Which of 10 crystals that contain iodine has a minimum direct gap of 0.78 eV, within 0.06 eV? We calculate the minimum direct gap one candidate at a time with PBE+D3(BJ) in GPAW. Below, each candidate is given with its mean nearest-neighbour distance from prior calculations.

\begin{tabular}{lrr}
\hline
candidate & structure & mean nearest-neighbour distance (Å) \\
\hline
KI & rock salt & 3.502 \\
ZnPbI4 & P3m1 & 3.048 \\
CdHgI2Br2 & P-4m2 & 2.742 \\
ZrTiI8 & C2 & 2.718 \\
CdI2 & P-3m1 & 2.997 \\
SbTeI & P2\_1/c & 2.919 \\
In2PI & R3m & 2.784 \\
PbI2 & P6\_3mc & 3.238 \\
CuTe2I & P2\_1/c & 2.571 \\
SnPbI6 & R3 & 2.946 \\
\hline
\end{tabular}

Earlier results for crystals that contain iodine show that a larger mean nearest-neighbour distance mostly goes with a larger minimum direct gap, which guides the choice of candidates. Starting with ZrTiI8, we obtain a minimum direct gap of 1.06 eV. This is too high, so a crystal with a smaller mean nearest-neighbour distance follows: CuTe2I, with 2.571 Å. It gives 0.75 eV. CuTe2I gives 0.75 eV, which meets the target of 0.78 eV. In total, two runs were needed.